At which pressure does the lattice parameter b of V2ZnO6 (C2/m) reach 3.4807 Å, within 0.0010 Å? Calculations with PBEsol in GPAW 26.7.0 answer this. Calculations are available only at 0, 2, 4, 6 and 8 GPa.

Starting at 0 GPa gives 3.4880 Å. So far the value is too high, and pressure usually shortens the lattice parameters. This points to 2 GPa, which gives 3.4861 Å. The last two runs, joined by a straight line, reach the target at about 7.7 GPa. The run at 8 GPa, the nearest setting, yields 3.4652 Å. By a straight line through the last two results, the target lies at about 3.6 GPa. Run at the nearest setting, 4 GPa: 3.4801 Å. The target 3.4807 Å is met within the tolerance, which ends the search after four runs.